**In2Au (R3m): search over strain along [0001] under uniaxial stress for a target volume per atom**

I am searching for the strain along [0001] under uniaxial stress that brings the volume per atom of In2Au (R3m) to 25.272 Å³, within 0.010 Å³. Each run is a PBE calculation in VASP 6.6.1. The settings open to me are -1.5, -0.75, 0, +0.75 and +1.5 %, and nothing else.

The first run, at +1.5 %, gives 25.076 Å³. My starting point was already at the end of the range, and the result there was too low. That leaves only one direction to go, so the next run was 0 %, which gave 25.187 Å³. Drawing a straight line through the last two points puts the target near -1.15 %. At -1.5 %, the nearest available, the result is 25.275 Å³. Close enough to 25.272 Å³. Search done.